This entry tracks a search for the biaxial strain in the (001) plane that brings the volume per atom of MgZnO2 (Cmmm) to 12.240 Å³, within 0.020 Å³, using r2SCAN calculations in the unnamed code. Bear in mind that we can only look at -1.6, -0.8, 0, +0.8 and +1.6 %, since those are the settings for which runs can be done here.

The search begins at +0.8 %, which gives 12.435 Å³. The value so far is too high. Since stretching a crystal usually gives it more volume, the next setting to try is 0 %, which gives 12.332 Å³. From the last two runs, a linear estimate places the target at about -0.71 %. At -0.8 %, the closest available setting, the result is 12.233 Å³. That is close enough to the target of 12.240 Å³, and the search ends.